The task is to find, among 11 crystals of the Cu3Au type, a crystal with a density of 8.09 g/cm³, within 0.40 g/cm³. Candidates are calculated one at a time with PET-OMat-S in UPET.

For every candidate, the mean atomic mass is known in advance, as listed here.

```
candidate  mean atomic mass (u)
Pd3Pt                    128.59
LiGa3                     54.03
FeCo3                     58.16
ZrIr3                    166.97
Al3Au                     69.48
Ni3P                      51.76
LaPt3                    181.04
Fe3Ge                     60.04
Ni3Ge                     62.18
CuAg3                     96.79
Cu3Pt                     96.43
```

As a guide, earlier data on crystals of the Cu3Au type show that the density is mostly higher for those whose mean atomic mass is higher.

For FeCo3, the first candidate, the density comes out as 8.73 g/cm³.

Since the value exceeds the target, a crystal with a lower mean atomic mass is chosen next. This is Ni3P, at 51.76 u, which gives 8.12 g/cm³.

This matches the target within the tolerance, so this crystal is the one sought.